This section determines the pressure at which Hf3Ti4N7 (R-3m) has a volume per atom of 10.179 Å³, to within 0.020 Å³, using SCAN calculations in VASP. I could run the calculations only at the following settings: 0, 4, 8 and 16 GPa.

The starting point was 0 GPa, where the value came out as 10.299 Å³. The last result was too high, and because pressure lowers the volume per atom, the following run used 8 GPa. It returned 10.043 Å³.

A linear estimate from the last two results puts the target near 3.7 GPa. I used the closest available setting, 4 GPa, which gave 10.167 Å³. With this value inside the tolerance, I ended the search, having made three runs.